## Biaxial strain in the (010) plane needed for a given mean nearest-neighbour distance in PdPtSiGe (Pm)

This entry records a search for the biaxial strain in the (010) plane at which PdPtSiGe (Pm) attains a mean nearest-neighbour distance of 2.4812 Å to within 0.0010 Å, using PET-OMAD-S in UPET. Calculations for this entry are available only at 0, +1, +2 and +3 %.

The first run, at 0 %, gives 2.4588 Å. Given that stretching a crystal usually moves its atoms apart, a result that is too low calls for a move toward +1 %. The run there gives 2.4667 Å. By a linear estimate from the last two runs, the target should lie near +2.8 %. Using the closest available setting, +3 %, gives 2.4815 Å. With this the result falls inside the tolerance, so no further runs are needed.